Search over pressure for ScS (rock salt). Target bulk modulus: 141.0 GPa within 2.0 GPa. Each run is a PBEsol calculation in Quantum ESPRESSO. The available settings are 0, 2.5, 5 and 7.5 GPa. No others can be run.

The first run is at 0 GPa. It gives 111.0 GPa. Run one was at an extreme setting. The value was below the target. Only one direction is left to search. 2.5 GPa was tried next. Result: 121.5 GPa.

A straight line through the last two runs reaches the target at about 7.1 GPa. The nearest available setting is 7.5 GPa. It gives 141.8 GPa. The target was 141.0 GPa. This result is within the tolerance. No further runs are needed.